The aim is to find, among 10 films with (100) faces, one with an ionisation energy of 5.368 eV within 0.100 eV. Candidates are calculated one after the other with PBEsol in Quantum ESPRESSO 7.5.

For each candidate, the mean nearest-neighbour distance from earlier calculations is given in the table.

```
candidate,crystal structure,film,mean nearest-neighbour distance (Å)
NbAlO4(100),C2/m,5.8 Å,1.8421
Sc2O3(100),C2/m,17.2 Å,2.0543
KLaTiO4(100),P4/nmm,7.6 Å,2.0865
ZrTiO4(100),C2/m,12.1 Å,1.9114
Al2BSbAs2(100),Imm2,3.9 Å,2.1864
HfNbNO3(100),P2_1,9.9 Å,1.9790
Al3In2As5(100),I-4m2,8.3 Å,2.4842
YAlO3(100),Pnma,10.7 Å,1.9436
Pb3Se2S(100),Immm,8.5 Å,2.7783
KLaTi2O6(100),I-42m,8.2 Å,1.9941
```

Earlier results for films with (100) faces show that those with a larger mean nearest-neighbour distance mostly have a lower ionisation energy. This trend guides the choice of candidates. The first candidate is Sc2O3(100), with an ionisation energy of 5.968 eV. The result exceeds the target. The next candidate therefore has a larger mean nearest-neighbour distance: Al2BSbAs2(100) (2.1864 Å), which gives 5.408 eV. The crystal matches the target value 5.368 eV within the tolerance, which ends the search.